Among 11 crystals of space group P4/mmm, one with a formation energy of -2.6479 eV/atom (tolerance 0.1000 eV/atom) is sought. The formation energy is calculated candidate by candidate using r2SCAN in VASP 6.6.1.

The candidates and their mean nearest-neighbour distance, taken from earlier calculations, are shown below.

| candidate | mean nearest-neighbour distance (Å) |
|---|---|
| LuAl2InO6 | 1.980 |
| HfTi2Pb3O9 | 2.130 |
| Ba2HfGeO6 | 2.138 |
| Al4Ni3Pt | 2.506 |
| RuW | 2.741 |
| MnAlCo2 | 2.443 |
| TaCo2Ir | 2.626 |
| TiPbSeO2 | 2.280 |
| Al9CuAg2 | 2.784 |
| Rb2AlTlCl6 | 2.735 |
| HgPtTeSe | 2.807 |

Among crystals of space group P4/mmm, a larger mean nearest-neighbour distance has mostly gone with a higher formation energy in earlier results. The search uses this to pick the next candidate.

The first candidate is Rb2AlTlCl6, with a formation energy of -1.6251 eV/atom.

The value is above the target. The next candidate has a smaller mean nearest-neighbour distance: Al4Ni3Pt, at 2.506 Å, which gives -0.7645 eV/atom.

For Al4Ni3Pt the result moves away from the target, which shows that the mean nearest-neighbour distance does not decide everything. As the result is too high, the search moves to a smaller mean nearest-neighbour distance, choosing LuAl2InO6 (1.980 Å). This gives -2.8072 eV/atom.

The result falls short of the target, so a crystal with a larger mean nearest-neighbour distance is needed. HfTi2Pb3O9, with 2.130 Å, gives -2.6576 eV/atom.

With this result the crystal sought has been found, and the search ends.